### Searching crystals that contain titanium for a wanted elastic constant C33

There are 14 crystals that contain titanium to choose from. We look for one with an elastic constant C33 of 443.63 GPa, within 20.00 GPa. The elastic constant C33 is calculated with PBEsol in the unnamed plane-wave code, one candidate at a time.

Earlier calculations give the mean nearest-neighbour distance of every candidate. These values are listed below.

```
candidate	mean nearest-neighbour distance (Å)
Ti2TaAl5 (P4/mmm)	2.763
TiNb4CN4 (P3m1)	2.192
TiVGe (P-62m)	2.534
TiVMoC2 (R3m)	2.073
TiTaNb2C4 (I-4m2)	2.185
HfTiN2 (P-6m2)	2.168
ScTiSi (P4/nmm)	2.705
RbTi2PC (P4mm)	2.340
TiNiSi (P-62m)	2.375
HfTiGe2O8 (I-4)	1.828
Ba3Zr2TiO9 (P-3m1)	2.196
TiWN (P3m1)	2.073
ZrTiC2 (P-3m1)	2.238
TiTaCu2 (P4/mmm)	2.608
```

Earlier data on crystals that contain titanium help here. In these, the elastic constant C33 is mostly lower where the mean nearest-neighbour distance is larger. This tells us which candidate to try. We start with TiNiSi. The result is 298.59 GPa. Too low. We move to a smaller mean nearest-neighbour distance and choose TiNb4CN4 (2.192 Å). The result is 799.76 GPa. By a straight line through the last two results, we need a mean nearest-neighbour distance of about 2.322 Å. RbTi2PC has 2.340 Å, the nearest value left. Its result is 58.96 GPa. A straight line through the last two results puts the target at a mean nearest-neighbour distance of about 2.263 Å. Of the remaining candidates, ZrTiC2 comes nearest, with 2.238 Å. It gives 454.96 GPa. The tolerance is met. We have found the crystal we were looking for.